For RhRu5 (P-3m1), the biaxial strain in the (0001) plane is varied until the density reaches 12.01 g/cm³ within 0.04 g/cm³. All runs use PBE in VASP 6.6.1. The workflow accepts -2.4, -1.2, 0, +1.2 and +2.4 % as settings and no others.

The search starts at 0 %, where the result is 12.19 g/cm³. +2.4 % is chosen next because the value is too high and stretching a crystal usually lowers its density. The calculation returns 11.79 g/cm³. Drawing a straight line through the last two results puts the target near +1.1 %. The next run uses +1.2 % and gives 11.99 g/cm³. The search ends at +1.2 %, where the result of 11.99 g/cm³ is within the tolerance.